For ZnSnO2 (Pm), the pressure is changed until the density is 5.68 g/cm³, within 0.07 g/cm³. All runs are done with PBEsol in CP2K. Only the values 0, 4, 8 and 16 GPa can be sampled in the calculations.

A first run at 8 GPa yields 6.56 g/cm³. The value so far is too high. We know that pressure raises the density. The next run therefore used 4 GPa. It gave 6.21 g/cm³. From a straight line through the last two points, the target lies at about -2.1 GPa. The run at 0 GPa gives 5.68 g/cm³. This value is close enough to the target. The search is complete after three runs.